The task is to bring the volume per atom of SnSe2 (CdI2 type) to 29.6 Å³, within 0.3 Å³, by changing the share of Se replaced by Te. Each run is an rVV10 calculation in VASP 6.6.1. Only a fixed set of settings can be used. These are 0, 16.7, 50, 83.3 and 100 %.

At 0 %, the first run gives 27.1 Å³.
We started at an extreme setting. The value there is too low. This leaves settings on one side only. Next comes 16.7 %, with a result of 28.1 Å³.
Fit a straight line to the last two points. It predicts the target at about 42 %. So we try 50 %, which gives 29.7 Å³.
It is within the tolerance. So three runs were enough to reach the target.